Calculations with PBEsol in VASP are used to find the pressure at which Zr2Hf3Ti2Si5 (C2) attains a density of 7.94 g/cm³, to within 0.02 g/cm³. Calculations are available only at the settings 0, 1.5, 3, 4.5 and 6 GPa.

A first calculation at 0 GPa yields 7.69 g/cm³.

Physical reasoning fixes the next step. The present value is too low, and pressure raises the density, so the search continues with 1.5 GPa, giving 7.77 g/cm³.

The last two runs, joined by a straight line, point to roughly 4.7 GPa. At 4.5 GPa, the closest setting that can be used, the result is 7.94 g/cm³.

This is within the tolerance, and the search ends after three runs.